### Solution: the biaxial strain in the (001) plane needed for a given in-plane stress of InBN2 (P-4m2)

We look for the biaxial strain in the (001) plane that brings the in-plane stress of InBN2 (P-4m2) to -2.0 GPa, allowing a deviation of 0.4 GPa. Each run uses PBEsol in Quantum ESPRESSO. The available settings are -1, -0.5, +0.5 and +1 %, and no other values can be run.

A first run is made at -1 %, and it gives -3.8 GPa.

The value so far is too low. Since more stretching needs more tensile stress, the next setting to try is -0.5 %, which gives -1.9 GPa.

This is within the tolerance of the target, so the search ends here.